The aim is to find the biaxial strain in the (100) plane at which MgZn3Cd2O6 (Cm) has an in-plane stress of −1.3 GPa, to within 0.3 GPa. Calculations use PBE in VASP. Runs are possible only at -2, -1, +1 and +2 %.

First run: +1 %, giving 1.3 GPa.

So far the value is too high. We know that more stretching needs more tensile stress. The search therefore moves to −2 % and obtains −2.7 GPa.

A linear estimate from the last two runs puts the target near −0.9 %. We run at −1 %, the closest setting, and get −1.3 GPa.

This is within the tolerance, so the search ends.